Runs with r2SCAN in the unnamed plane-wave code search for the biaxial strain in the (110) plane that brings the strain normal to the plane of TaAgO3 (Fd-3m) to -1.7 %, within 0.2 %. Runs are possible only at -2.4, -1.2, +1.2 and +2.4 %.

Run one: -1.2 %, giving 1.0 %.

Because a crystal that is stretched in a plane usually gets thinner across it, a value that is too high calls for a move toward +2.4 %. There the result is -1.7 %.

That is within the tolerance of the target, so the search ends.